The question was at which biaxial strain in the (001) plane the band gap of MgMn2O4 (Fddd) would come to 1.539 eV, with a tolerance of 0.030 eV. Calculations with PBE+U in SIESTA 5.4.2 were used to answer it. The calculations started from crystal structures that had been relaxed with PBEsol. Runs were limited to 0, +1.5, +3 and +4.5 %, and the answer was sought among these settings only.

We started at 0 %, which gave 1.712 eV. The opening run sat at one end of the range of settings, and its result was too high. That left settings on one side only, and the run at +3 % that followed gave 1.373 eV. A straight line through the last two runs reached the target at about +1.5 %. The nearest available setting was +1.5 %, which gave 1.555 eV. That result was close enough to 1.539 eV, so the search stopped after three runs.